**Search among crystals of space group P-3m1 for a crystal with the wanted band gap**

Among 14 crystals of space group P-3m1, we look for one whose band gap equals 6.48 eV, within 0.06 eV, calculating one candidate after another with HSE06 in the unnamed code. All calculations use structures relaxed beforehand with PBE+D3(BJ).

The table below lists the known mean atomic mass for every candidate.

| candidate | mean atomic mass (u) |
|---|---|
| W2Te3Se | 138.24 |
| ZrSnS4 | 56.36 |
| W2Se3S | 106.11 |
| Zr2Te3Se | 107.37 |
| CaMgCl4 | 34.36 |
| TiSnS4 | 49.14 |
| In2SeS2 | 74.55 |
| Pt3Se4S2 | 107.25 |
| Ga2SeS2 | 56.51 |
| Al2SeS2 | 39.41 |
| Bi3Te2O | 149.69 |
| Sn2Se3S | 84.40 |
| Sn3Se4S2 | 81.79 |
| MoSeS | 68.99 |

For crystals of space group P-3m1, earlier results indicate that the mean atomic mass and the band gap mostly move in opposite directions. The search therefore picks candidates by their mean atomic mass.

First, we calculate Sn3Se4S2 and obtain 1.24 eV. To bring the result up toward the target, we choose a lower mean atomic mass: CaMgCl4 with 34.36 u, giving 6.51 eV. The search therefore ends with this crystal as the one sought.